HfSiC2 (R3m): which strain along [0001] under uniaxial stress gives a band gap of 1.616 eV, to within 0.002 eV? Calculations with r2SCAN in GPAW should answer this. We are restricted to -2, -1, 0, +1 and +2 %. Any other setting cannot be run.

The first calculation, at 0 %, comes out at 1.581 eV.

Result below target, direction not yet known. A further run at −2 % gives 1.621 eV.

With the target between the values at −2 % and 0 %, the next run is at −1 %. That gives 1.615 eV.

That meets the target of 1.616 eV within tolerance. No further runs needed.

The runs, interpolated, would give exactly 1.616 eV at about −1.17 %.

All runs described above are listed below in the order in which they were made.

| strain (%) | band gap (eV) |
|---|---|
| 0 | 1.581 |
| −2 | 1.621 |
| −1 | 1.615 |